Task: set the strain along [0001] under uniaxial stress so that the density of SiC (R3m) is 3.196 g/cm³, within 0.005 g/cm³. Method: PBEsol. Program: the unnamed code. Calculations can be done at -2, -1, 0, +1 and +2 % and at no other setting.

Run 1 is at 0 %. It gives 3.221 g/cm³. Result so far: too high. From physics, stretching a crystal usually lowers its density. The search therefore continues with +2 %, which gives 3.169 g/cm³. A straight line through the last two runs reaches the target at about +1.0 %. The nearest available setting is +1 %. It gives 3.195 g/cm³. The run at +1 % gives 3.195 g/cm³. This meets the target of 3.196 g/cm³. Total: three runs.